This search goes through 8 crystals that contain phosphorus, calculating the formation energy of each in turn with SevenNet-0 in SevenNet 0.13.0, until one reaches -0.4868 eV/atom within 0.0700 eV/atom. Listed below is the volume per atom for each candidate, taken from earlier calculations.

```
candidate            volume per atom (Å³)
MgGeP2 (R-3m)                      17.521
TaWMoP3 (P3m1)                     15.012
GaIn2AsP2 (Imm2)                   25.346
Sr5SbP2O12 (P2/m)                  12.724
Li2TaNbP2F2 (P-6m2)                13.620
Al6AsP5 (P3m1)                     21.254
BiPO4 (Cmcm)                       13.847
TaNbAs2P2 (Cm)                     17.501
```

For crystals that contain phosphorus, a larger volume per atom has mostly gone with a higher formation energy in earlier results. The choice is guided by that. For BiPO4, the first candidate, the formation energy is -1.9999 eV/atom. Too low. Turning to a larger volume per atom, the next candidate is GaIn2AsP2 (25.346 Å³), which gives -0.2651 eV/atom. With the value too high, Al6AsP5 is tried next for its smaller volume per atom of 21.254 Å³. Result: -0.6188 eV/atom. After three runs, the search ends with no crystal found. The rule behind the search, together with the results obtained, places the wanted volume per atom between 21.254 Å³ and 25.346 Å³. None of the remaining untried candidates lies there. Closest: Al6AsP5, with -0.6188 eV/atom.